Which of 8 crystals of two elements has a minimum direct gap of 2.174 eV, within 0.200 eV? We calculate the minimum direct gap for one candidate at a time, with TPSSh in VASP 6.6.1. The structures used here had been relaxed with r2SCAN.

Known mean atomic masses of the candidates:

| candidate | structure | mean atomic mass (u) |
|---|---|---|
| ZnSe | P4_2/mnm | 72.2 |
| AlN | wurtzite | 20.5 |
| CaO | rock salt | 28.0 |
| GaSb | zinc blende | 95.7 |
| GaSb | wurtzite | 95.7 |
| GeO2 | Pbcn | 34.9 |
| ZnSe | zinc blende | 72.2 |
| GeO2 | rutile | 34.9 |

For crystals of two elements, earlier results link a higher mean atomic mass mostly to a smaller minimum direct gap. The next candidate is chosen accordingly. We start with GeO2 (rutile). Its minimum direct gap comes out as 3.029 eV. The result is above the target, so the next candidate has a higher mean atomic mass. ZnSe (zinc blende), at 72.2 u, gives 2.183 eV. That matches the target of 2.174 eV, so this crystal is the one sought. The search ends after two runs.